# Finding a crystal with a chosen Debye temperature among crystals of space group Amm2

Which of 13 crystals of space group Amm2 had a Debye temperature of 580.95 K, within 20.00 K? To find out, we calculated the Debye temperature of one candidate at a time, using SevenNet-0 in SevenNet. The volume per atom of each candidate was already known from earlier calculations. We listed these values in the table below.

```
candidate	volume per atom (Å³)
Ca8BiSb3O2	26.28
Li8TiGeO8	10.14
Al4SiSnO10	10.39
Ga4As3P	22.94
MgSiSnO5	11.56
Al4As3P	22.79
KTiSn2O6	19.82
Si3Ge4Pb	24.59
ZrHfS3O	19.84
ZrHf3Se8	23.57
In4As3P	28.68
Ti2Ta2NbVC6	10.61
MnNi2Pd3Ge3	14.30
```

We used a trend seen in earlier results for crystals of space group Amm2: those with a larger volume per atom mostly had a lower Debye temperature. This guided which candidate we picked.

The first candidate was Al4As3P, and its Debye temperature came out as 390.34 K.

Too low. We moved to a crystal with a smaller volume per atom and chose MnNi2Pd3Ge3, at 14.30 Å³. Its result was 208.64 K.

The result for MnNi2Pd3Ge3 moved away from the target, against the rule of thumb. So the volume per atom was not all that mattered. We continued the search. Since the value was too low, the next candidate needed a smaller volume per atom. We took Li8TiGeO8 (10.14 Å³), which gave 588.88 K.

This was the crystal we had been looking for, so the search stopped here.